Which of 11 crystals that contain lead has a minimum direct gap of 1.01 eV, within 0.06 eV? To answer this, the minimum direct gap was calculated one candidate at a time using PBE+D3(BJ) in VASP 6.6.1. For each of the candidates, the formation energy had already been calculated previously, and the values are listed below.

```
candidate  structure  formation energy (eV/atom)
ZrPbI2O2        P4mm                      -1.916
ZnPbTeSe         R3m                      -0.236
CaPbF4        P4/nmm                      -2.994
SiPbBr6           C2                      -0.914
GePbF8          C2/m                      -2.038
SnPbBr6           R3                      -0.979
TiPbI3Cl3         P3                      -1.240
PbO           P4/nmm                      -1.153
HgPbTe2          R3m                      -0.045
HgPbTeSe      P6_3mc                      -0.083
SnPb3I8         P2/m                      -0.905
```

Among crystals that contain lead, previous results suggest that when the formation energy is higher, the minimum direct gap is mostly smaller, so this relation was used to select candidates.

The first candidate is GePbF8, whose minimum direct gap comes out as 2.24 eV. The value is above the target, so the search moves to a candidate with a higher formation energy. This is SiPbBr6, whose formation energy is -0.914 eV/atom, and it gives 2.21 eV. Because the last result is too high, HgPbTe2 was taken next, as its formation energy of -0.045 eV/atom is higher, and the calculation gives 0.72 eV. From a linear estimate based on the last two results, the target lies at a formation energy of about -0.214 eV/atom. I therefore chose ZnPbTeSe, the nearest remaining candidate with -0.236 eV/atom, which gives 1.03 eV. Since this result lies within the tolerance, this crystal is the one being looked for, and the search was complete after four runs.